Finding the biaxial strain in the (0001) plane at which LiNbO2 (P6_3/mmc) reaches a chosen c-axis lattice thermal conductivity at 300 K

We want to find the biaxial strain in the (0001) plane at which LiNbO2 (P6_3/mmc) has a c-axis lattice thermal conductivity at 300 K of 4.9 W/(m K), within 0.1 W/(m K). The runs are done with PBEsol, using Quantum ESPRESSO 7.5. The calculations are limited to a fixed set of settings, namely -1.5, -0.75, 0 and +0.75 %, and no values in between are available.

We begin at -1.5 % and obtain 6.0 W/(m K). With the first run at one end of the range and its value too high, there is only one direction left to search. 0 % comes next and yields 5.3 W/(m K). From a linear estimate based on the last two runs, the target should lie near +0.86 %. The run at +0.75 %, as close as the settings allow, gives 4.9 W/(m K). That meets the tolerance, and we can stop after three runs.